How the strain along [001] under uniaxial stress is chosen to give AlAs (zinc blende) a wanted mean nearest-neighbour distance

At which strain along [001] under uniaxial stress does the mean nearest-neighbour distance of AlAs (zinc blende) come to 2.486 Å, within 0.001 Å? This is found out here by a series of calculations with PBE, carried out in VASP 6.6.1. The choice of settings is limited, since a run can be set up only at -2.4, -1.2, 0, +1.2 and +2.4 %.

The search is started at 0 %, where 2.482 Å is obtained.
The result obtained so far is too low. This can be corrected by using the fact that stretching a crystal usually moves its atoms apart. On that basis +1.2 % is chosen, giving 2.486 Å.
The required accuracy has been reached, and the search is finished with two runs.